I look for a formation energy of −0.77 eV/atom, within 0.06 eV/atom, among 13 crystals that contain indium. The calculations are done with PBE in CP2K, one crystal at a time.

I already know the mean atomic mass of all candidates. Here it is:

```
candidate,structure,mean atomic mass (u)
In2AuSn,P3m1,136.3
Al2In3Sb4N,R3m,89.9
GaInN2,C2/m,53.1
ScInN2,P-3m1,46.9
In7Au4Sb,R3m,142.8
Al2In2Sb2PN,P3m1,71.5
AlIn2AsN4,I-42m,48.4
InTl,R-3m,159.6
AlGa2In3As3P3,P31c,69.0
Al3InO6,R-3,29.2
Y3InN4,Pm-3m,54.7
ScAlIn2N4,C2,44.7
Al2GaInN4,P-42m,36.8
```

For crystals that contain indium, I know from earlier results that the formation energy mostly rises with the mean atomic mass. Where I need a higher formation energy, I pick a candidate whose mean atomic mass is higher.

The first candidate is In7Au4Sb. It gives −0.21 eV/atom.

That is too high, so I turn to a crystal with a lower mean atomic mass: Al2In3Sb4N, at 89.9 u. It gives 0.14 eV/atom.

The result for Al2In3Sb4N moved away from the target, against the rule of thumb, so the mean atomic mass is not all that matters. I carry on with the search. Since the value lies above the target, I choose a crystal with a lower mean atomic mass. This is Al2GaInN4 (36.8 u), which gives −0.75 eV/atom.

This is close enough to the target of −0.77 eV/atom, so I stop here with this crystal after three runs.